The question is which of 9 crystals that contain germanium has a band gap of 0.5 eV, within 0.1 eV. I calculated the band gap for one candidate at a time, with LDA in GPAW 26.7.0. Before these calculations, the structures were relaxed with HSE06. This table lists the known mean atomic mass of every candidate.

```json
[
  {"candidate": "GeO2 (I-42d)", "mean atomic mass (u)": 34.9},
  {"candidate": "GeO2 (Pbcn)", "mean atomic mass (u)": 34.9},
  {"candidate": "GeSe2 (P3_121)", "mean atomic mass (u)": 76.9},
  {"candidate": "Li8GeSnO8 (Amm2)", "mean atomic mass (u)": 20.8},
  {"candidate": "GeO2 (P3_121)", "mean atomic mass (u)": 34.9},
  {"candidate": "Zn2GeO4 (I-42d)", "mean atomic mass (u)": 38.2},
  {"candidate": "Zn4SiGeO8 (I-4)", "mean atomic mass (u)": 35.0},
  {"candidate": "SiGe (zinc blende)", "mean atomic mass (u)": 50.4},
  {"candidate": "GeO2 (P4_12_12)", "mean atomic mass (u)": 34.9}
]
```

I went by a trend seen in earlier results for crystals that contain germanium. Those with a higher mean atomic mass mostly have a smaller band gap.

The search began with Li8GeSnO8. That gives 3.3 eV. The result is above the target. I moved to a crystal with a higher mean atomic mass, SiGe with 50.4 u. It comes out at 0.6 eV. That matches the target of 0.5 eV. The search ends with this crystal, after two runs.